## Volume per atom of AlAgSe2 (P-4m2) as a function of share of Al replaced by Ga

We search for the share of Al replaced by Ga that brings the volume per atom of AlAgSe2 (P-4m2) to 24.13 Å³ within 0.01 Å³, using PBEsol in the unnamed plane-wave code. The setup permits calculations at 0, 33.3, 66.7 and 100 % and at no other settings.

We start at 66.7 % and obtain 24.21 Å³.

The value exceeds the target. A single run gives no direction, so we try 0 % next and get 24.05 Å³.

A linear estimate from the last two results points to roughly 33 %, so the next run goes to 33.3 %, the closest available setting, and returns 24.13 Å³.

This is close enough to 24.13 Å³ to meet the tolerance, so no further runs follow.

The runs described above appear below in chronological order.

| share replaced (%) | volume per atom (Å³) |
|---|---|
| 66.7 | 24.21 |
| 0 | 24.05 |
| 33.3 | 24.13 |